We are looking for a maximum gap near the Fermi level of 2.148 eV, within 0.070 eV, among 14 phosphorus-doped crystals. The maximum gap near the Fermi level is calculated for one crystal at a time, with PBE in GPAW 26.7.0. Earlier calculations give the change in volume per atom for each candidate, as listed here.

| candidate | crystal structure | defect | change in volume (%) |
|---|---|---|---|
| Si5Ge | Cmc2_1 | P-doped, cell of 36 atoms | -0.38 |
| Si | diamond | P-doped, cell of 54 atoms | -0.47 |
| Li2S | Immm | P-doped, +3.6% biaxial strain in the (110) plane, cell of 24 atoms | -0.05 |
| SiC7 | P-43m | P-doped, cell of 32 atoms | 4.25 |
| Si3Ge2 | R-3m | P-doped, cell of 30 atoms | -0.63 |
| ScTa2AlO8 | Imm2 | P-doped, cell of 36 atoms | 3.02 |
| Na2Te | Pnma | P-doped, cell of 24 atoms | -2.56 |
| Si2GeC | I-42d | P-doped, cell of 32 atoms | -1.27 |
| Te2Se | C2 | P-doped, cell of 27 atoms | -2.47 |
| Sr2SeS | P4/mmm | P-doped, cell of 32 atoms | -0.20 |
| Si7Ge | P-43m | P-doped, cell of 64 atoms | -0.63 |
| MgZn5S6 | P3m1 | P-doped, cell of 36 atoms | 0.47 |
| NaS2 | I-42d | P-doped, cell of 24 atoms | 1.42 |
| Si9Ge | R3m | P-doped, cell of 40 atoms | -0.59 |

Earlier results for phosphorus-doped crystals show that those with a larger change in volume per atom mostly have a larger maximum gap near the Fermi level. We use this to guide the choice.

Our first calculation is for P-doped Si9Ge, and it gives a maximum gap near the Fermi level of 0.260 eV. This is too low, so a crystal with a larger change in volume per atom is chosen next: P-doped SiC7, with a change in volume per atom of 4.25 %. It gives 2.112 eV. So this crystal is the one we were looking for.